The aim is the biaxial strain in the (100) plane at which Co3NiCu4 (C2) has a volume per atom of 11.36 Å³, to within 0.02 Å³. Calculations use MACE-MPA-0 in MACE 0.3.16. Runs are restricted to -1, -0.5, 0, +0.5 and +1 %, and the search is confined to these settings.

Starting at 0 %, the result is 11.44 Å³.

It is known that stretching a crystal usually gives it more volume. Because the current value is too high, the next run used -0.5 % and obtained 11.36 Å³.

This is within the tolerance. The search is complete after two runs.